### Step by step: reaching a chosen uniaxial stress in Cs3Bi2 (C2/c) by changing the strain along [100] under uniaxial stress

We want to find the strain along [100] under uniaxial stress at which Cs3Bi2 (C2/c) has a uniaxial stress of 0.05 GPa, allowing 0.01 GPa either way. Each run is a calculation with PBEsol in GPAW 26.7.0. Runs are available at -1, -0.5, +0.5 and +1 % and at no other settings.

A first calculation at -0.5 % yields -0.05 GPa. Our current value is too low. Because more stretching needs more tensile stress, the next run uses +0.5 %, and the result is 0.05 GPa. This is within the tolerance of the target, so the search ends here after two runs.